This workflow looks for the strain along [001] under uniaxial stress that brings the Fermi velocity of MnFePt2 (I-4m2) to 3.343 ×10⁵ m/s, allowing a deviation of 0.006 ×10⁵ m/s, and answers the question with RPBE calculations in SIESTA. The geometries entering the workflow had already been relaxed using PBE, not the method of the property calculations. Calculations are limited to a fixed set of settings, namely -1.5, -1, -0.5 and 0 %.

The search begins at 0 %, where the calculation gives 3.472 ×10⁵ m/s.

With the starting setting at the edge of what is available and its result above the target, the search can only proceed in one direction. It moves to -1 %, where the calculation returns 3.387 ×10⁵ m/s.

Drawing a straight line through the two most recent results puts the target near -1.52 %, so the next run uses the closest available setting, -1.5 %, and obtains 3.344 ×10⁵ m/s.

Since the result falls inside the tolerance, the search is complete after three runs.

Taken together, the runs described in this section are summarised below in the order in which they were made.

| strain (%) | mean Fermi velocity (×10⁵ m/s) |
|---|---|
| 0 | 3.472 |
| -1 | 3.387 |
| -1.5 | 3.344 |